A Debye temperature of 191 K, within 9 K, was sought among 13 crystals that contain copper by calculating one candidate at a time with MACE-MPA-0 in MACE 0.3.16. For all candidates, the mean atomic mass is known in advance, as listed below.

| candidate | structure | mean atomic mass (u) |
|---|---|---|
| MgZnAlCuTe4 | I-4 | 86.33 |
| NiCu4 | R-3m | 62.58 |
| MnCuHg2 | P4/mmm | 129.92 |
| YFeNi3Cu | P-6m2 | 64.06 |
| Al6Cu2Ru | I4/mmm | 43.34 |
| Al2CuAgTe4 | I-42m | 91.97 |
| Zn7CuO8 | Amm2 | 40.57 |
| CoNi6Cu | P4/mmm | 59.33 |
| Al3Cu4AgPt2 | Cm | 83.32 |
| CdCu5O6 | Cm | 43.84 |
| CuAu7 | Fm-3m | 180.29 |
| Zn4CuO5 | R3m | 40.51 |
| AlCuPt6 | P4/mmm | 157.63 |

Earlier results for crystals that contain copper show that those with a higher mean atomic mass mostly have a lower Debye temperature. This relation was used to guide the choice of candidates.

For MnCuHg2, the first candidate, the calculation gave 167 K.

This result is too low, so a candidate with a lower mean atomic mass was taken next: Al2CuAgTe4, with a mean atomic mass of 91.97 u. It gave 196 K.

This crystal is thus the one that was looked for, and no further candidates were calculated.